### Picking one of the crystals that contain caesium by its band gap

The task was to find a crystal with a band gap of 3.20 eV, within 0.20 eV, among 16 crystals that contain caesium. Calculations used r2SCAN in GPAW 26.7.0, one crystal after another.

Earlier calculations gave the formation energy of each candidate. The table lists them.

| candidate | structure | formation energy (eV/atom) |
|---|---|---|
| CsAlS2 | C2/c | -1.58 |
| Cs3KNa4Se4 | P-43m | -1.11 |
| Cs2AuSbCl6 | Fm-3m | -1.39 |
| Cs2AgAuBr2Cl4 | Fmmm | -1.28 |
| CsSnF3 | R3c | -2.67 |
| Cs4MnNi3F12 | R-3m | -2.67 |
| Cs3Sn2PbI9 | P-3m1 | -1.25 |
| Cs2HfI3Br3 | R3m | -1.84 |
| Cs2NaSbCl6 | Fm-3m | -1.80 |
| Cs2SnPbBr4Cl2 | I4/mmm | -1.59 |
| CsRbCu2S4 | C2/m | -0.71 |
| Cs2IBr | Heusler | -2.01 |
| CsCaIBr2 | P4/mmm | -2.24 |
| CsNaGe2Br6 | Pm | -1.24 |
| CsZn4P3 | P4/mmm | -0.42 |
| CsRbSnI5Cl | Imm2 | -1.30 |

For crystals that contain caesium, earlier data linked formation energy and band gap. A higher formation energy mostly came with a smaller band gap. That guided which candidate we tried. First came Cs3KNa4Se4. Its band gap was 1.96 eV. The result was below the target. We chose Cs2SnPbBr4Cl2, whose formation energy was lower at -1.59 eV/atom. It gave 1.28 eV. Cs2SnPbBr4Cl2 moved the result away from the target, contrary to the rule. Other things besides formation energy mattered. The search went on. Since the value is too low, we pick CsCaIBr2 with its lower formation energy (-2.24 eV/atom) and obtain 4.80 eV. We drew a straight line through the last two results. It reached the target at a formation energy of about -1.94 eV/atom. The closest remaining candidate was Cs2IBr (-2.01 eV/atom). It gave 4.80 eV. The result was above the target. We chose Cs2NaSbCl6, whose formation energy was higher at -1.80 eV/atom. It gave 3.38 eV. This was the crystal we were looking for. The search stopped.